Here the task is to find which biaxial strain in the (10-10) plane gives HfTiVN3 (P3m1) a strain normal to the plane of 1.2 %, within 0.1 %, and r2SCAN calculations in VASP do the work. What we have to work with is a fixed set of settings, namely -1.6, -0.8, +0.8 and +1.6 %.

The first run is at -0.8 %, and it comes out at 0.6 %. What we have so far is too low. Physics helps here: a crystal that is stretched in a plane usually gets thinner across it. Following that, the next setting is -1.6 %, and it gives 1.2 %. This lands close enough to 1.2 %, so we are done after two runs.